The task here is to find, among 10 crystals of space group Cc that contain tin, a crystal whose volume per atom is 29.263 Å³ within 0.400 Å³. Each candidate is calculated in turn with r2SCAN in VASP. The known values of the mean atomic mass for all candidates are collected in the table below.

| candidate | mean atomic mass (u) |
|---|---|
| CdSnAsP | 84 |
| SnO2 | 50 |
| TiSnO4 | 38 |
| Si3Ge4Sn | 62 |
| SiGeSnTe6 | 109 |
| ZnSnSbP | 84 |
| Mg2GeSnO6 | 34 |
| Si2Ge3Sn | 65 |
| Cu2SnS3 | 57 |
| GeSn3 | 107 |

The search is guided by a trend seen in earlier results for crystals of space group Cc that contain tin, namely that those with a higher mean atomic mass mostly also have a larger volume per atom.

The first candidate is ZnSnSbP. Its volume per atom is 26.677 Å³. Too low. Following the rule of thumb, we move to a higher mean atomic mass and calculate GeSn3 (107 u), which gives 29.133 Å³. This value lies within the tolerance of the target, so this crystal is the one we were looking for.